**Finding the pressure at which InCuSe2 (P-4m2) attains a chosen volume per atom**

The aim here is to find at which pressure the volume per atom of InCuSe2 (P-4m2) comes to 24.27 Å³, within 0.04 Å³. I answer this with PET-MAD-S 1.6 calculations in UPET. Calculations can be carried out only at the following settings: 0, 0.5, 1, 1.5 and 2 GPa.

The initial calculation at 1 GPa resulted in 24.18 Å³. Given that pressure lowers the volume per atom, and that the value so far was too low, the appropriate next setting was 0 GPa. At this setting I found 24.58 Å³. I next ran at 0.5 GPa, between 0 GPa and 1 GPa, whose results bracket the target. This gave 24.37 Å³. No available setting reached the target. The neighbouring settings 0.5 GPa and 1 GPa gave results on either side of 24.27 Å³, but neither fell within the tolerance. The closer of the two was 1 GPa, with 24.18 Å³, and a linear interpolation between them places the target at about 0.76 GPa.